**Screening crystals with the antifluorite structure for a chosen maximum zone-centre phonon frequency without LO shift**

Among 9 crystals with the antifluorite structure, find one with a maximum zone-centre phonon frequency without LO shift of 165.4 cm⁻¹ (tolerance 10.0 cm⁻¹). Calculations: PBEsol in GPAW, one candidate per run.

Here are the candidates with their volume per atom, taken from earlier calculations:

\begin{tabular}{lr}
\hline
candidate & volume per atom (Å³) \\
\hline
Li2Sn & 22.8 \\
V2Ni & 14.0 \\
Li2S & 15.4 \\
Ta2Ni & 17.0 \\
Rb2S & 37.5 \\
Li2Se & 17.8 \\
Mg2C & 13.3 \\
K2Te & 43.8 \\
Li2Te & 22.5 \\
\hline
\end{tabular}

Earlier results for crystals with the antifluorite structure show that a larger volume per atom mostly goes with a lower maximum zone-centre phonon frequency without LO shift, which guides the choice here.

The first candidate is Mg2C, with a maximum zone-centre phonon frequency without LO shift of 407.3 cm⁻¹. Above the target. A larger volume per atom is tried with Rb2S (37.5 Å³), which gives 146.6 cm⁻¹. Too low. A smaller volume per atom should help, so the next candidate is Li2Sn, with a volume per atom of 22.8 Å³. It gives 285.8 cm⁻¹. The search stops here with no candidate found. Both the data so far and the guiding rule point to a volume per atom between 22.8 Å³ and 37.5 Å³. No untried crystal has one in that range. The closest after three runs was the value for Rb2S, 146.6 cm⁻¹.